Which of these 14 crystals that contain selenium has a bulk modulus of 45.20 GPa, within 1.00 GPa? To find out, I calculate the bulk modulus for one candidate at a time with Stillinger-Weber in LAMMPS 22 Jul 2025. Earlier calculations give the volume per atom for every candidate, as follows:

| candidate | structure | volume per atom (Å³) |
|---|---|---|
| Cd3Hg2SeS4 | R3m | 25.520 |
| Hg6SeS5 | P-4m2 | 25.603 |
| Cd5HgSe2S4 | P3m1 | 25.809 |
| Cd2Hg2Te3Se | Pm | 32.338 |
| Cd3HgTeSe2S | Cm | 28.479 |
| Zn2Hg4Te3SeS2 | Pm | 27.694 |
| ZnHg3Se2S2 | P3m1 | 25.131 |
| Zn4SeS3 | P-43m | 20.812 |
| Zn3CdTe2SeS | P3m1 | 25.894 |
| Cd4Te2SeS | P-42m | 29.934 |
| ZnCd2HgSe2S2 | Pm | 24.951 |
| Zn4Hg2SeS5 | P3m1 | 21.831 |
| Zn5Te2SeS2 | Imm2 | 23.889 |
| ZnCdHgSe3 | Cm | 26.081 |

Earlier results for crystals that contain selenium show that those with a larger volume per atom mostly have a lower bulk modulus, so I used that to guide the choice.

The first candidate was ZnCdHgSe3, with a bulk modulus of 56.45 GPa. The result lies above the target. The next candidate was Cd3HgTeSe2S, with a larger volume per atom of 28.479 Å³, and it gave 52.26 GPa. The value is too high, so the next choice was Cd4Te2SeS, whose volume per atom is larger at 29.934 Å³. It came out at 48.29 GPa. The linear estimate from the last two results is a volume per atom of about 31.066 Å³. The remaining candidate nearest to that is Cd2Hg2Te3Se, at 32.338 Å³, and it gave 44.56 GPa. That matches the target of 45.20 GPa within the tolerance, so this is the crystal I was looking for. It took four runs to find it.